Using PBEsol in Quantum ESPRESSO, we search for the pressure at which the density of GaCdCuO3 (P3m1) equals 7.94 g/cm³ within 0.03 g/cm³. The settings you can choose from are 0, 4, 8 and 12 GPa, and nothing in between can be run.

We start at 8 GPa and get 7.77 g/cm³. The current value is too low. We know that pressure raises the density. That points to 12 GPa as the next setting, and it gives 7.93 g/cm³. This is within the tolerance, so the search ends here.